We want to find the strain along [010] under uniaxial stress at which HfTiGe2O8 (Pm) has a band gap of 5.859 eV, to within 0.005 eV. The calculations use GLLB-SC in GPAW. The geometries come from an earlier relaxation with PBEsol. Only the settings 0, +0.8, +1.6 and +2.4 % can actually be computed here.

The first run, at 0 %, gives 5.960 eV.

We started at the edge of the range and landed too high. From here the search can only go one way, so we try +1.6 %. This gives 5.890 eV.

Going by a straight line through the two latest runs, the target sits at about +2.31 %. We run at +2.4 % and obtain 5.860 eV.

This is within the tolerance, and no further runs are needed.